## Pressure needed for a chosen band gap in HfO2 (fluorite)

At which pressure does the band gap of HfO2 (fluorite) reach 3.89 eV, within 0.01 eV? We answer this with PBEsol calculations in the unnamed code. The available settings are -2, 0, 22.5 and 30 GPa. No other settings can be run.

First run: 0 GPa, giving 3.69 eV. The value is too low, but the direction is not yet known. A second run at 30 GPa gives 3.89 eV. This is within the tolerance, so the search ends.